Crystals that contain tantalum: selection by density of states near the Fermi level

Which of 9 crystals that contain tantalum has a density of states near the Fermi level of 0.8 states/eV per atom, within 0.1 states/eV per atom? To answer this, the density of states near the Fermi level is computed with r2SCAN, using the unnamed plane-wave code, for one candidate at a time. The table below lists the mean nearest-neighbour distance of each candidate, taken from earlier calculations.

```
candidate,mean nearest-neighbour distance (Å)
TaGe (P6_3/mmc),2.543
TaMoO4 (Cmmm),2.000
TaPt3 (Cu3Au type),2.808
Zr2TaMoSi4 (Pmm2),2.589
TaWO4 (Cmmm),1.985
ZrTaC2 (R-3m),2.267
HfTaWC3 (Imm2),2.220
Ta6Nb (R-3),2.849
TaNbC2 (P4/mmm),2.236
```

The choice is guided by earlier results for crystals that contain tantalum, in which a larger mean nearest-neighbour distance was mostly accompanied by a higher density of states near the Fermi level.

1. For the first candidate, TaPt3, the calculated density of states near the Fermi level is 1.2 states/eV per atom.
2. The result lies above the target, so the search turns to TaGe, whose mean nearest-neighbour distance of 2.543 Å is smaller. Its calculated value is 0.8 states/eV per atom.

That result is within the tolerance, so this is the crystal that was sought.